# Searching crystals that contain sulfur for a target mean nearest-neighbour distance

We look for a crystal with a mean nearest-neighbour distance of 2.1860 Å, give or take 0.0070 Å, among 12 crystals that contain sulfur. Each candidate is calculated in turn with rVV10 in the unnamed plane-wave code. The table below lists the mean atomic mass of each candidate, which is already known.

| candidate | mean atomic mass (u) |
|---|---|
| ZnPbS2 (P-6m2) | 84 |
| Sn2Te2SeS (Cm) | 101 |
| Si3GeS8 (I-42m) | 34 |
| Zn5HgS6 (P1) | 60 |
| Nb2WMoSe4S4 (Pm) | 76 |
| Re2TeSeS2 (P3m1) | 107 |
| WSn2S6 (P-3m1) | 68 |
| CdZnS2 (P-6m2) | 60 |
| W2SeS3 (P3m1) | 90 |
| MoSnSeS3 (Pm) | 65 |
| GaSBr (Pmmn) | 61 |
| TaMoS4 (Cm) | 68 |

To choose among the candidates, we relied on a trend seen in earlier results for crystals that contain sulfur: a higher mean atomic mass mostly comes with a larger mean nearest-neighbour distance. For W2SeS3, the first candidate, the calculated mean nearest-neighbour distance is 2.4638 Å. The result is above the target. We therefore pick Si3GeS8, whose mean atomic mass is lower at 34 u, and obtain 2.1820 Å. Since this crystal meets the target, we stop here.